## A search among crystals that contain molybdenum for a given maximum zone-centre phonon frequency without LO shift

A search was undertaken among 13 crystals that contain molybdenum for a maximum zone-centre phonon frequency without LO shift of 436 cm⁻¹, within 10 cm⁻¹. Candidates are treated individually, with PET-OMat-S in UPET 0.3.1.

The candidates and their volumes per atom, as known from earlier calculations, are summarised below.

<table>
<tr><th>candidate</th><th>volume per atom (Å³)</th></tr>
<tr><td>Hf2MnAl2Mo (Amm2)</td><td>16.68</td></tr>
<tr><td>MoC (rock salt)</td><td>10.41</td></tr>
<tr><td>Nb4MoCN4 (R3m)</td><td>11.03</td></tr>
<tr><td>CrMoC2 (P4/mmm)</td><td>9.69</td></tr>
<tr><td>Ti2CrMo5N8 (P3m1)</td><td>9.77</td></tr>
<tr><td>TiNb2MoN4 (P2/m)</td><td>10.57</td></tr>
<tr><td>Al6CoCuMo (I4mm)</td><td>16.60</td></tr>
<tr><td>TiTaW5Mo (R3m)</td><td>16.28</td></tr>
<tr><td>Mg4MoN4 (P-43m)</td><td>12.84</td></tr>
<tr><td>K2RuMoO6 (P4/mmm)</td><td>12.24</td></tr>
<tr><td>FeMoGe (P-62m)</td><td>13.68</td></tr>
<tr><td>ZrFe3Mo3Si6 (Cmm2)</td><td>14.35</td></tr>
<tr><td>CoNiMo2Si8 (P2/m)</td><td>14.42</td></tr>
</table>

Earlier results for crystals that contain molybdenum show that those with a larger volume per atom mostly have a lower maximum zone-centre phonon frequency without LO shift, and this guides the choice of candidates.

The first candidate is Al6CoCuMo, whose maximum zone-centre phonon frequency without LO shift comes out as 339 cm⁻¹.

As the value is too low, the search moved to a smaller volume per atom, taking CoNiMo2Si8 (14.42 Å³). The outcome was 438 cm⁻¹.

This crystal is therefore the one sought, and the search is concluded after two runs.